This section determines the pressure that brings the band gap of Al3InN4 (P-43m) to 3.05 eV, to within 0.01 eV, using r2SCAN+D4 as implemented in VASP 6.6.1. The atomic positions and cell shapes were optimized in advance with another method, PBE. Calculations are available only at the settings 0, 1.5, 3 and 4.5 GPa.

The search begins at 3 GPa, where the result is 3.00 eV.

A second point is needed, as the value is too low but one run cannot show which way to go. At 4.5 GPa, the result is 3.05 eV. That result is within the tolerance, and the search is complete after two runs.